### Finding the biaxial strain in the (001) plane that gives Hf3Ta2N5 (C2/m) the wanted density

The task is to find the biaxial strain in the (001) plane at which the density of Hf3Ta2N5 (C2/m) reaches 14.04 g/cm³, within 0.03 g/cm³. We answer this with PET-MAD-S 1.6 calculations in UPET 0.3.1. Runs can only be done at the following settings: 0, +1.2, +2.4 and +3.6 %.

At +2.4 %, our first calculation gives 13.83 g/cm³.

It helps to remember that stretching a crystal usually lowers its density. Our value is too low, so 0 % is the next setting on the right side, and it gives 14.23 g/cm³.

The linear estimate from the last two runs is about +1.1 %. At +1.2 %, the nearest available setting, we get 14.04 g/cm³.

This is within the tolerance of the target, so the search stops here.